# Setting the band gap of LiMnPO4 (Pnma) by biaxial strain in the (001) plane

Which biaxial strain in the (001) plane gives LiMnPO4 (Pnma) a band gap of 2.223 eV? A deviation of up to 0.008 eV is accepted. The band gap is calculated with PBE in Quantum ESPRESSO 7.5. The available settings are -2.4, -1.2, 0, +1.2 and +2.4 %. No others can be computed.

The first setting tried is -2.4 %. It yields 2.036 eV. The result is too low, and the first run sat at the edge of the range. So only one direction is left. Running 0 % gives 2.204 eV. The value moved toward the target but did not reach it. A run further on, at +1.2 %, gives 2.224 eV. Close enough to the target of 2.223 eV. The search ends after three runs. For exactly 2.223 eV, interpolation suggests about +1.14 %.